Which pressure gives TiO2 (I4_1/amd) a basal-plane lattice thermal conductivity at 300 K of 12.7 W/(m K)? The tolerance is 0.1 W/(m K). Runs with PBEsol in VASP settle this. Each run must use one of the settings 0, 1.5, 3 and 4.5 GPa.

A first calculation at 0 GPa yields 11.3 W/(m K). The opening run used the extreme setting at one end. Its value lay below the target. The remaining candidates all lie on one side of it. Of these, 3 GPa comes next. It yields 12.5 W/(m K). The last step fell short. Going on to 4.5 GPa gives 13.0 W/(m K). The settings 3 GPa and 4.5 GPa are neighbours among those available. The target of 12.7 W/(m K) lies between their results. Neither result is within the tolerance. The closer of the two is 3 GPa, with 12.5 W/(m K). A straight line between the two results reaches the target at about 3.6 GPa.